The question here is which of 15 films that contain oxygen has an electron affinity of 4.67 eV, within 0.10 eV. The electron affinity is calculated with revPBE in SIESTA 5.4.2, for one candidate at a time. The crystal structures used here had been relaxed beforehand with PBEsol. The table below gives the band gap of every candidate, taken from earlier calculations.

```
candidate,crystal structure,film,band gap (eV)
La2MgTiO6(010),P2_1/c,8.4 Å,3.05
ZrZnO3(11-20),R3c,7.9 Å,3.51
Ca2CuO3(010),Immm,7.6 Å,0.58
Ga2O3(100),C2/m,11.9 Å,2.32
Na2LiN3O6(010),Imm2,10.3 Å,2.38
ZrTiO4(100),C2/m,5.1 Å,2.32
Zr2SO3(100),–,"10 Å, S at the surface",1.42
InCuO2(11-20),R-3m,5.0 Å,0.43
ScZnAlO4(11-20),R3m,8.0 Å,3.37
TiGe2O6(001),C2,5.8 Å,2.45
InHO2(100),Pmn2_1,6.6 Å,1.88
CaFeSO(11-20),P6_3mc,5.6 Å,0.26
Si5S2O8(10-10),–,"7 Å, S at the surface",1.28
ZrO2(001),P2_1/c,5.2 Å,3.97
LuYO3(11-20),P3m1,3.6 Å,3.20
```

Earlier results for films that contain oxygen show that those with a larger band gap mostly have a smaller electron affinity. This guides the choice among the candidates. A first calculation, for Si5S2O8(10-10), gives 5.08 eV. This is too high, so a crystal with a larger band gap comes next: InHO2(100), whose band gap is 1.88 eV. It gives 4.62 eV. The value lies within the tolerance, so this is the crystal the search was meant to find.